The runs below search 16 films that contain gallium for one whose minimum direct gap is 1.018 eV, allowing 0.070 eV either way. Each run covers one candidate and uses PBEsol in VASP. Previous calculations provide the mean nearest-neighbour distance of each candidate. They are summarised in the table below.

```
candidate	crystal structure	film	mean nearest-neighbour distance (Å)
Ga2In3Sb5(100)	C2	10.1 Å	2.7798
AlGaS3(001)	C2/m	6.8 Å	2.2409
Al2GaInN4(11-20)	P3m1	4.8 Å	1.8788
Ga3Sb2As(010)	Imm2	19.0 Å	2.5181
GaN(001)	rock salt	12.7 Å	2.0948
Al4Ga2Bi3Sb3(11-20)	–	9 Å, Bi at the surface	2.6702
ScGaIn2N4(11-20)	–	7 Å, Ga at the surface	1.9696
Ga3In2P5(11-20)	R3m	4.0 Å	2.3471
Al2Ga2In2Sb3As3(100)	–	8 Å, Sb at the surface	2.5180
AlGa2N3(010)	Imm2	9.5 Å	1.8817
ScGaN2(11-20)	P3m1	6.7 Å	1.9270
Ga2InAsP2(010)	Cm	6.0 Å	2.3872
Ga2InSb2P(100)	I-4m2	4.3 Å	2.4928
Al4GaAs2P3(11-20)	R3m	3.9 Å	2.3276
GaInN2(010)	–	12 Å, In at the surface	1.9786
Ga2SeS(100)	Pmn2_1	9.3 Å	2.3148
```

Among films that contain gallium, earlier results suggest that the minimum direct gap mostly falls as the mean nearest-neighbour distance rises. The search uses this to choose the next candidate.

The first candidate is Al4GaAs2P3(11-20), and its minimum direct gap comes out as 2.096 eV.

The last result is too high, so a crystal with a larger mean nearest-neighbour distance is next: Ga2In3Sb5(100), whose mean nearest-neighbour distance is 2.7798 Å. It gives 0.785 eV.

By a linear estimate from the last two results, the target corresponds to a mean nearest-neighbour distance near 2.6994 Å. The closest remaining candidate is Al4Ga2Bi3Sb3(11-20) (2.6702 Å), which yields 0.955 eV.

This is the crystal that was looked for, found after three runs.